# Using the thickness of a film with (100) faces to reach a given surface energy for VO2 (P4_2/mnm)

We look for the thickness of a film with (100) faces that brings the surface energy of VO2 (P4_2/mnm) to 0.718 J/m², with a tolerance of 0.001 J/m², using PBEsol calculations in Quantum ESPRESSO. The set of available settings is limited to 4.5, 6.8, 9.1 and 11.3 Å.

The first run, at 11.3 Å, gives 0.715 J/m². At the extreme setting the value is too low. With no setting further out to try, the search has to continue on the opposite side, and 9.1 Å is the next candidate. Its result is 0.718 J/m². That is within the tolerance, so the search finishes after two runs.